At which pressure does the density of AgHF2 (R-3m) come to 6.1 g/cm³, within 0.1 g/cm³? Calculations with PET-MAD-S 1.6 in UPET answer this. Calculations can be run only at the following settings: 0, 4, 8 and 12 GPa.

Starting at 0 GPa, the calculation gives 4.4 g/cm³. With the result too low, the choice of the next setting follows from the fact that pressure raises the density. Running 8 GPa gives 5.8 g/cm³. That step was in the right direction but too short. We go further, to 12 GPa, which gives 6.1 g/cm³. That is within the accepted range of the target, so the search finishes here.